### Screening crystals of two elements by band gap

Our aim is a crystal with a band gap of 6.4 eV, within 0.1 eV, among 10 crystals of two elements. We calculate candidates one after the other with LDA in the unnamed plane-wave code. The table shows the shortest interatomic distance of every candidate, taken from earlier calculations.

| candidate | structure | shortest distance (Å) |
|---|---|---|
| InSb | zinc blende | 2.793 |
| CdSe | zinc blende | 2.601 |
| MgTe | zinc blende | 2.757 |
| PbTe | rock salt | 3.190 |
| AlRu | CsCl type | 2.559 |
| HfO2 | fluorite | 2.166 |
| SiC | zinc blende | 1.874 |
| BeS | zinc blende | 2.077 |
| Al2O3 | corundum | 1.844 |
| InAs | zinc blende | 2.609 |

The choice follows a trend from earlier results for crystals of two elements: where the shortest interatomic distance is larger, the band gap is mostly smaller.

The search begins with SiC. Its band gap is 1.3 eV. To bring the value up, we take Al2O3, a crystal with a smaller shortest interatomic distance of 1.844 Å. The result is 6.4 eV. This is the crystal in question, and the search ends after two runs.